### Density of ZrMoCN (P-3m1) as a function of biaxial strain in the (0001) plane

This section finds, by PET-MAD-S 1.6 calculations in UPET, the biaxial strain in the (0001) plane at which the density of ZrMoCN (P-3m1) comes within 0.03 g/cm³ of 7.40 g/cm³. Calculations are available only at -3, -1.5, 0, +1.5 and +3 %.

The search begins at 0 % with a result of 7.53 g/cm³. It is known that stretching a crystal usually lowers its density. As the value so far is too high, the search continued with +1.5 %. The result was 7.39 g/cm³. This satisfies the tolerance for the target value 7.40 g/cm³, and the search ends after two runs.